This page records a search among 15 sheets that contain tungsten for an ionisation energy of 5.674 eV (tolerance 0.070 eV). Calculations were done one by one with PBE in VASP.

The table below gives the mean nearest-neighbour distance of each candidate, taken from earlier calculations.

```
candidate	mean nearest-neighbour distance (Å)
WSeS	2.4604
WMoSe2S2	2.4582
W2Se3S	2.4835
WMoO4	2.0405
WMoTe2Se2	2.6123
TiWMoS6	2.4062
W3MoS8	2.4168
Nb2WMoS8	2.4390
Hg2WO4	1.9404
Re2WS6	2.3852
WMo2S6	2.4125
WO2	2.0568
WMoTe2S2	2.5430
WS2	2.4198
WTe2	2.7612
```

Earlier results for sheets that contain tungsten show that those with a larger mean nearest-neighbour distance mostly have a lower ionisation energy. I used this to guide the choice.

For TiWMoS6, the first one I calculated, the ionisation energy is 6.096 eV.

That is too high, so next is a crystal with a larger mean nearest-neighbour distance: WMoTe2S2, with 2.5430 Å. It gives 4.944 eV.

By a straight line through the two latest results, the target lies near a mean nearest-neighbour distance of 2.4563 Å. So next is WMoSe2S2, at 2.4582 Å: 5.451 eV.

The linear estimate from the last two points gives a mean nearest-neighbour distance of about 2.4209 Å. Of the remaining crystals, WS2 comes closest at 2.4198 Å, with 5.686 eV.

WS2 meets the target with 5.686 eV, after four runs.